**Tuning the in-plane stress of ZnTe (P6_422) by biaxial strain in the (11-20) plane**

The question addressed is which biaxial strain in the (11-20) plane gives ZnTe (P6_422) an in-plane stress of −0.806 GPa to within 0.200 GPa. The answer comes from a series of SevenNet-0+D3(BJ) calculations in SevenNet. No runs can be made between the listed settings, which are -2.4, -1.2, +1.2 and +2.4 %.

At −2.4 %, the starting point, the result is −1.806 GPa. The value obtained so far is too low. Because more stretching needs more tensile stress, the search moves to +1.2 %, which gives 0.821 GPa. A straight line through the last two runs reaches the target at about −1.0 %. The nearest available setting is −1.2 %, which gives −0.881 GPa. This meets the target within the allowed tolerance, and the search ends with three runs in total.